At what biaxial strain in the (0001) plane does the density of SiGe3Pb2 (P3m1) reach 6.078 g/cm³, to within 0.010 g/cm³? We answer this with calculations using PBE in VASP. Runs are available only at 0, +1, +2 and +3 %, and no intermediate settings may be used.

Our first run is made at 0 %, and it gives 6.234 g/cm³.

At this stage the value is too high. It is known that stretching a crystal usually lowers its density, and so the setting +2 % should bring the value closer to the target. The run gives 6.073 g/cm³. That is close enough to 6.078 g/cm³ to meet the tolerance, and the search is therefore finished.